Target: a longitudinal speed of sound of 5.00 km/s, within 0.20 km/s, among 11 crystals of space group R3m. Each candidate is calculated separately with PET-OMAD-S in UPET 0.3.1. For each candidate, the mean nearest-neighbour distance from earlier calculations is as follows.

| candidate | mean nearest-neighbour distance (Å) |
|---|---|
| Si5Ge3Sn2 | 2.4405 |
| Si9Ge | 2.3547 |
| HfVCN | 2.1347 |
| Hg2SeS | 2.5685 |
| Al5B2P7 | 2.1918 |
| Al2Ga5As4P3 | 2.3952 |
| MgAlIn3CdS8 | 2.4840 |
| Si7Sn | 2.3742 |
| Hg5Te2Se3 | 2.6840 |
| ZrSiC2 | 1.9718 |
| Mg2Cd2HgTe5 | 2.7990 |

For crystals of space group R3m, earlier results indicate that the longitudinal speed of sound is mostly lower when the mean nearest-neighbour distance is larger. This is used to select candidates.

First, Al5B2P7 is calculated, giving 8.03 km/s. This is too high, so a crystal with a larger mean nearest-neighbour distance is next: Hg2SeS, with a mean nearest-neighbour distance of 2.5685 Å. It gives 3.02 km/s. The straight line through the two latest results reaches the target near a mean nearest-neighbour distance of 2.4196 Å. The nearest candidate left is Si5Ge3Sn2, at 2.4405 Å, which gives 5.00 km/s. This is within the tolerance of the target, so this crystal is the one sought.